Matching a target formation energy within a set of crystals that contain tantalum

We want to find, among 13 crystals that contain tantalum, one with a formation energy of −0.29 eV/atom (within 0.04 eV/atom). Each candidate is calculated in turn using PET-OMat-S in UPET. The table below lists the mean nearest-neighbour distance of each candidate, as known from earlier calculations.

\begin{tabular}{lr}
\hline
candidate & mean nearest-neighbour distance (Å) \\
\hline
TaCrC2 (P4/mmm) & 2.164 \\
TiTaVSi6 (P2) & 2.527 \\
Ta3NbN4 (Imm2) & 2.213 \\
Ta2NbN3 (Pmc2\_1) & 2.086 \\
TiTaCrN3 (P3m1) & 2.112 \\
Ta2Ag3W3 (R-3m) & 2.800 \\
Ta3As5 (Pmmm) & 2.737 \\
TaNb2C3 (C2/c) & 2.234 \\
TaCoNiSi (P4mm) & 2.456 \\
TaMo5N6 (Cm) & 2.178 \\
TaNbCN (R3m) & 2.197 \\
HfTi4Ta2VSi8 (Cmmm) & 2.587 \\
Ta2SiC (R-3m) & 2.322 \\
\hline
\end{tabular}

In crystals that contain tantalum, the mean nearest-neighbour distance and formation energy have tended to move together in earlier results: a larger mean nearest-neighbour distance mostly means a higher formation energy. That guides the search.

The first candidate, TaMo5N6, gives −0.54 eV/atom.

That is too low, so the next candidate should have a larger mean nearest-neighbour distance: Ta2SiC, with 2.322 Å. It gives −0.39 eV/atom.

Drawing a straight line through the last two points, the target corresponds to a mean nearest-neighbour distance near 2.418 Å. The nearest remaining crystal is TaCoNiSi (2.456 Å), which gives −0.27 eV/atom.

So this is the one, and the search ends after three runs.